The task is to pick from 9 crystals that contain antimony the one whose Fermi velocity is 8.422 ×10⁵ m/s, to within 0.100 ×10⁵ m/s. Each candidate in turn is calculated with PBE, using SIESTA. Earlier calculations give the mean nearest-neighbour distance of each candidate:

```
candidate  structure  mean nearest-neighbour distance (Å)
PdSb       NiAs type                               2.7977
NiSb       NiAs type                               2.6079
HgSbS2          R-3m                               2.8431
AlGaSbN         Pmm2                               2.1695
CdPdPtSb        P3m1                               2.7554
PtSb       NiAs type                               2.7977
NaPdPtSb        P3m1                               2.7406
AlSbAs2        P-4m2                               2.5853
AlSb       NiAs type                               2.8964
```

Earlier results for crystals that contain antimony link the two properties: a larger mean nearest-neighbour distance usually means a higher Fermi velocity. We use this to choose.

CdPdPtSb is tried first. Its Fermi velocity is 7.861 ×10⁵ m/s.

Since the value is too low, the next candidate has a larger mean nearest-neighbour distance. That is HgSbS2, with 2.8431 Å. Its result is 6.649 ×10⁵ m/s.

The result for HgSbS2 moved away from the target, against the rule of thumb. So mean nearest-neighbour distance is not all that counts. The search goes on. Since the value is too low, the next candidate has a larger mean nearest-neighbour distance. That is AlSb, with 2.8964 Å. Its result is 8.374 ×10⁵ m/s.

This crystal fits. No further candidate is needed.